This memo describes a search for the biaxial strain in the (001) plane at which AlGaO3 (C2/m) has a density of 4.69 g/cm³, with a tolerance of 0.01 g/cm³. The calculations use PET-OMat-S in UPET 0.3.1. Calculations are available only at the following settings: -3, -2, -1 and 0 %.

The search begins at 0 %, which gives 4.62 g/cm³.

With the result too low, the next setting is chosen on the side indicated by physics: stretching a crystal usually lowers its density. The run at −2 % returns 4.75 g/cm³.

A straight line through the last two runs reaches the target at about −1.1 %. The nearest available setting is −1 %, which gives 4.69 g/cm³.

This satisfies the tolerance, and the search is concluded.